## Search over biaxial strain in the (0001) plane for a wanted band gap of K3P (P6_3/mmc)

The band gap of K3P (P6_3/mmc) is to reach 0.275 eV within 0.004 eV. The biaxial strain in the (0001) plane needed is found by calculations with vdW-DF-cx in SIESTA. Runs are possible only at 0, +1.2, +2.4 and +3.6 %.

Starting at +1.2 %, the result is 0.309 eV. Too high. One run does not show which way to go, so a second run at +3.6 %: 0.234 eV. A straight line through the last two runs reaches the target at about +2.3 %. The nearest available setting, +2.4 %, gives 0.276 eV. The search is complete after three runs, as this result lies within tolerance.